Screening of crystals of space group Amm2 that contain boron for a prescribed transverse speed of sound

Sought is the crystal among 14 crystals of space group Amm2 that contain boron with a transverse speed of sound of 4.282 km/s, within 0.090 km/s. The transverse speed of sound is calculated one candidate at a time with MACE-MPA-0 in MACE.

The mean nearest-neighbour distance of each candidate is known from earlier calculations and is listed below.

```
candidate	mean nearest-neighbour distance (Å)
Al2In4B2SbAs7	2.3821
Al2GaBP3N	1.9870
Fe2CoMo3B3	2.2190
Al2In4B2Sb3As5	2.4030
Al3BSb2As2	2.3697
Ti5NiSi2B	2.4006
Al2In4B2Sb7As	2.5012
Ta3B2C	2.0110
ScGaB2N4	1.7256
Al3BP3N	1.9776
NaBSe2	2.1988
FeNiB	2.1316
Ti5NiPb2B	2.4709
TiNi5Si2B	2.2199
```

Earlier results for crystals of space group Amm2 that contain boron show that those with a larger mean nearest-neighbour distance mostly have a lower transverse speed of sound. This is used to guide the choice of candidates.

A transverse speed of sound of 2.116 km/s is obtained for Al2In4B2SbAs7, the first candidate. This is too low, so a crystal with a smaller mean nearest-neighbour distance is taken next: Al3BP3N, with 1.9776 Å. It gives 4.250 km/s. The search among the crystals ends here, since this one fulfils the condition.